We search 13 crystals that contain bismuth for a formation energy of -0.60 eV/atom, within 0.06 eV/atom, using PBE+U calculations in VASP 6.6.1, one candidate after another. Known in advance is the mean atomic mass of each candidate, as listed here:

\begin{tabular}{lr}
\hline
candidate & mean atomic mass (u) \\
\hline
MnBi3O6 (P31c) & 77.79 \\
Eu2SnBi3 (P6\_3/mmc) & 174.93 \\
KV2BiO6 (P4mm) & 44.60 \\
Mn2GaBiO5 (P6\_3/mmc) & 52.06 \\
EuPd2Bi2 (P4/nmm) & 156.55 \\
Mn2Cr2Bi2O9 (Pbam) & 51.72 \\
VCd2BiO6 (Cmc2\_1) & 58.07 \\
GdCrBi3 (Pbcm) & 167.24 \\
Mn7BiO12 (Cm) & 39.28 \\
Cr3Ag2BiO8 (R-3m) & 50.62 \\
Mn5Ni2BiO12 (Cm) & 39.65 \\
In2Co2Bi2O9 (Pbam) & 60.63 \\
CrMoBiO6 (P4\_2nm) & 50.32 \\
\hline
\end{tabular}

For crystals that contain bismuth, the mean atomic mass and the formation energy mostly rise together in earlier results, with a higher mean atomic mass going with a higher formation energy. The choice below follows this. The search begins with Mn7BiO12, whose formation energy is -1.94 eV/atom. Since the result is too low, we pick a crystal with a higher mean atomic mass, namely GdCrBi3 (167.24 u), and get -0.19 eV/atom. Since the result is too high, we pick a crystal with a lower mean atomic mass, namely EuPd2Bi2 (156.55 u), and get -0.58 eV/atom. Here the search ends, since this is the crystal we wanted.